To find out which biaxial strain in the (0001) plane gives HfReSe2S2 (P3m1) a density of 7.52 g/cm³, within 0.03 g/cm³, we carry out a series of rev-vdW-DF2 calculations in CP2K. Calculations are available only at the following settings: -1.5, 0, +1.5 and +3 %.

We begin at -1.5 % and obtain 7.91 g/cm³.
The value so far is too high. Since stretching a crystal usually lowers its density, the next setting to try is 0 %, which gives 7.71 g/cm³.
Drawing a straight line through the two most recent results, the target lies at roughly +1.4 %. At the nearest setting, +1.5 %, the result is 7.52 g/cm³.
The result lies within the tolerance of the target value, so no further runs are needed.